Finding a target transverse speed of sound among elemental crystals

We search 14 elemental crystals for a transverse speed of sound of 3.197 km/s, within 0.080 km/s, running PBE in Quantum ESPRESSO on a single candidate at each step. Earlier calculations provide the following values of the volume per atom for the candidates.

```
candidate    volume per atom (Å³)
Ta (bcc)                   18.261
Be (hcp)                    7.902
Pd (hcp)                   15.420
Mg (fcc)                   23.125
Au (I4/mmm)                17.924
Cu (fcc)                   11.869
Mo (bcc)                   15.770
Fe (bcc)                   11.400
Nb (bcc)                   18.128
W (bcc)                    16.139
Fe (I4/mmm)                10.788
Sc (fcc)                   24.629
V (bcc)                    13.462
Tc (hcp)                   14.418
```

Among elemental crystals, a larger volume per atom mostly goes with a lower transverse speed of sound, according to earlier results. The search uses this to choose among the candidates.

For the first candidate, Cu, the calculation yields a transverse speed of sound of 2.441 km/s.

Since the value is too low, the next choice is Fe (bcc), with a smaller volume per atom of 11.400 Å³. The calculation returns 3.177 km/s.

This crystal is the one the search looks for, so the search ends here.